## Identification of a crystal with a given minimum direct gap from among crystals that contain phosphorus

From 11 crystals that contain phosphorus, a crystal is to be identified whose minimum direct gap is 0.714 eV, within 0.050 eV. The minimum direct gap is obtained one candidate at a time from HSE06@PBE calculations in GPAW. The geometries used here come from a relaxation carried out beforehand with r2SCAN.

For each candidate, the already known mean atomic mass is listed below.

```
candidate,structure,mean atomic mass (u)
InBAsP,Pmn2_1,58
Ga3As2P,Imm2,65
GaInAsP,Pmn2_1,73
LuPO4,I4_1/amd,45
Al2Ga6AsP7,P3m1,48
Rb4ZnAsP,R3m,73
AlInSbP,R3m,74
In4BP5,Cm,62
Ca3P4,Fdd2,35
Al2In2BP5,Cm,45
AlGa3InAs4P,Cm,68
```

Among crystals that contain phosphorus, the minimum direct gap has in earlier results mostly fallen as the mean atomic mass rises, and the search is guided accordingly. The first crystal calculated is In4BP5, with a result of 1.312 eV. To lower the result, the search moves to a higher mean atomic mass: AlGa3InAs4P, with 68 u, gives 1.273 eV. Since the value is too high, a candidate with a higher mean atomic mass is chosen, namely Rb4ZnAsP (73 u). The calculation gives 1.424 eV. For Rb4ZnAsP, the result moved in the wrong direction, which shows that the mean atomic mass is not the sole guide. The search is continued. As the value exceeds the target, the next candidate should have a higher mean atomic mass. This is AlInSbP, at 74 u, which gives 0.728 eV. This lies within the tolerance, and the crystal is accordingly the one sought.